At which biaxial strain in the (100) plane does the mean nearest-neighbour distance of RbN3 (P4/mmm) come to 1.6709 Å, within 0.0010 Å? Calculations with r2SCAN in GPAW answer this. Only the settings -1.5, 0, +1.5 and +3 % are available for this search.

At 0 %, the first calculation gives 1.6543 Å.

So far the result is too low, and stretching a crystal usually moves its atoms apart. The next run therefore uses +1.5 % and yields 1.6627 Å.

The last two runs, joined by a straight line, point to about +3.0 %. The search takes +3 %, the nearest available, and obtains 1.6709 Å.

With this result inside the tolerance, the search concludes after three runs.

All runs appear below in the sequence in which they were carried out.

```
strain (%)  mean nearest-neighbour distance (Å)
0                                        1.6543
1.5                                      1.6627
3                                        1.6709
```